Finding the pressure that gives Hf2Ti3Mo3N8 (Pm) a chosen density

At what pressure does the density of Hf2Ti3Mo3N8 (Pm) reach 9.4 g/cm³, to within 0.1 g/cm³? We answer this with calculations using PBE in Quantum ESPRESSO 7.5. Only the settings 0, 5, 10 and 15 GPa are open to calculation, and no values in between can be tried.

We begin at 0 GPa and obtain 8.9 g/cm³.

So far the value is too low. Physics gives a clear hint here: pressure raises the density. Following that hint, we move to 10 GPa and obtain 9.2 g/cm³.

A linear estimate from the last two runs puts the target near 16.7 GPa. The nearest setting we can use is 15 GPa, and it gives 9.4 g/cm³.

This result lies within the tolerance, which completes the search.